Our question is simple to state: what pressure brings the mean nearest-neighbour distance of ZrHf2SiSe8 (Amm2) to 2.5091 Å, to within 0.0005 Å? Calculations with PBE+D3(BJ) in GPAW will tell us. Runs are available at 0, 0.5, 1 and 1.5 GPa and at no other settings.

The first run, at 0.5 GPa, gives 2.5157 Å. It helps to recall that pressure usually brings the atoms closer together. With the value too high, this points us toward 1 GPa, which gives 2.5124 Å. From a linear estimate through the last two runs we get about 1.50 GPa, so we run at the nearest available setting, 1.5 GPa. It gives 2.5093 Å. This is within the tolerance of the target, so the search ends here after three runs.